Which of 11 crystals of two elements has an effective electron mass of 0.54 mₑ, within 0.01 mₑ? We calculate the effective electron mass for one candidate at a time, with LDA in PySCF 2.15.1. The crystal structures come from an earlier relaxation with PBEsol. The table below shows the band gap for each candidate, taken from earlier calculations.

| candidate | band gap (eV) |
|---|---|
| Si3Ge5 (P-43m) | 0.34 |
| CaF2 (fluorite) | 7.04 |
| Li3N (P6/mmm) | 1.10 |
| AlP (zinc blende) | 1.51 |
| CaTe (rock salt) | 1.37 |
| AlN (zinc blende) | 3.24 |
| BaBr2 (Pnma) | 4.31 |
| BN (zinc blende) | 4.44 |
| Rb2Se (antifluorite) | 1.57 |
| BaCl2 (Pnma) | 5.12 |
| Si3C5 (P-43m) | 1.38 |

Earlier data on crystals of two elements show a trend. Those with a larger band gap mostly also have a larger effective electron mass. We let this trend guide the search.

1. First we calculate Rb2Se. We get 0.28 mₑ.
2. The value falls short. We choose BaBr2, whose band gap of 4.31 eV is larger. The calculation yields 0.30 mₑ.
3. Too low. CaF2 has a larger band gap, 7.04 eV. Its result is 0.54 mₑ.

This crystal meets the target. No further calculation is needed.